Searching over the share of Se replaced by S for a target lattice parameter c in ZnCd2TeSe2 (Cm)

We wish to determine the share of Se replaced by S that brings the lattice parameter c of ZnCd2TeSe2 (Cm) to 10.030 Å, to within 0.020 Å. The calculations are made in LAMMPS with Stillinger-Weber. The available settings are limited to 0, 37.5, 62.5, 87.5 and 100 %, and the answer must be sought among these.

At 100 %, the calculated value is 9.901 Å. With the first run at an end of the range and its result too low, the remaining candidates lie on one side. 62.5 % is run next and gives 10.033 Å. With this result the target is met within the tolerance. In total the search required two runs. An interpolation between the runs suggests that the value of exactly 10.030 Å corresponds to roughly 63.4 %.